The aim is to find, among 9 crystals of four elements, a crystal whose minimum direct gap is 1.2 eV within 0.1 eV. We calculate one candidate after another, using PBE+rVV10L in VASP 6.6.1. The geometries were not relaxed in this step, but earlier with rVV10.

For every candidate we already know the mean atomic mass, given in the following table.

```
candidate    structure  mean atomic mass (u)
ScGe2SbTe5        P3m1                 105.6
WMoTe2Se2        P-6m2                 115.5
WMo3Se6S2         P3m1                  84.1
AlGaB2P4          Pmm2                  30.3
GaAsP2Se6           R3                  68.0
AlGaB2As4         Pmm2                  52.3
GeSb2Te2Se2        R3m                 104.2
Ge2BiSbTe5        P3m1                 123.8
AlGaB2N4          Pmm2                  21.8
```

To choose the next candidate, we rely on a trend seen in earlier results for crystals of four elements: a higher mean atomic mass mostly comes with a smaller minimum direct gap. Starting with GeSb2Te2Se2, we get 0.5 eV. To bring the result up, we choose GaAsP2Se6, whose mean atomic mass is lower at 68.0 u. The calculation gives 0.9 eV. Going by a linear estimate through the last two results, the target lies at a mean atomic mass near 40.9 u. Among the remaining crystals, AlGaB2P4 is closest with 30.3 u, and it gives 1.4 eV. A linear estimate from the last two results places the target near a mean atomic mass of 45.4 u. The closest remaining candidate is AlGaB2As4, at 52.3 u, which gives 1.2 eV. Its value matches the target of 1.2 eV within the tolerance, so this is the crystal the search was meant to find.